Which share of Ti replaced by Sn gives the wanted volume per atom for TiO2 (I4_1/amd)

The question was which share of Ti replaced by Sn brings the volume per atom of TiO2 (I4_1/amd) to 12.981 Å³, give or take 0.090 Å³. I answered it with rigid-ion Morse runs in LAMMPS 22 Jul 2025. We can only run it at 0, 25, 50, 75 and 100 %.

At 25 %, the result was 11.864 Å³. That was below the target, and one run can't show the direction. A second run at 0 % gave 11.413 Å³. Wrong direction. I went to the other side, to 50 %, and got 12.318 Å³.

From the last two runs, a linear estimate gives roughly 87 %. So I ran 75 %, the nearest setting. That gave 12.763 Å³. Still short of the target, though the direction was right. I tried 100 % next. The result was 13.226 Å³. I could not reach 12.981 Å³. The neighbouring settings 75 % and 100 % bracket it, but both results are outside the tolerance. 75 % is closest, with 12.763 Å³. A straight line between them crosses the target near 87 %.

For reference, this is the full list of runs in the order they were done.

| share replaced (%) | volume per atom (Å³) |
|---|---|
| 25 | 11.864 |
| 0 | 11.413 |
| 50 | 12.318 |
| 75 | 12.763 |
| 100 | 13.226 |